The question is which of 13 crystals with the Heusler structure has a lattice parameter a of 6.4020 Å, within 0.0400 Å. The lattice parameter a is calculated for one candidate at a time with r2SCAN in VASP 6.6.1. The candidates are listed below together with their mean atomic mass, which is known in advance.

| candidate | mean atomic mass (u) |
|---|---|
| ZrRh2Sn | 103.9 |
| V2CrFe | 52.4 |
| TiInAu2 | 139.2 |
| ZnNi2C | 48.7 |
| TiVRu2 | 75.2 |
| LiInAg2 | 84.4 |
| TiAlAu2 | 117.2 |
| Li2MgPb | 61.3 |
| FeCo2Ge | 61.6 |
| NiAg2Sn | 98.3 |
| CuAu2Bi | 166.6 |
| ZrNi2Sn | 81.8 |
| AlRu2Mo | 81.3 |

In earlier results for crystals with the Heusler structure, the lattice parameters a and mean atomic masses mostly rise together: a higher mean atomic mass goes with a larger lattice parameter a. The search draws on this. The first calculation concerns TiInAu2. Its lattice parameter a comes out at 6.6090 Å. Since the value exceeds the target, the next candidate should have a lower mean atomic mass. The calculation for TiAlAu2, whose mean atomic mass is 117.2 u, gives 6.4105 Å. This crystal is therefore the one sought, and the search ends here.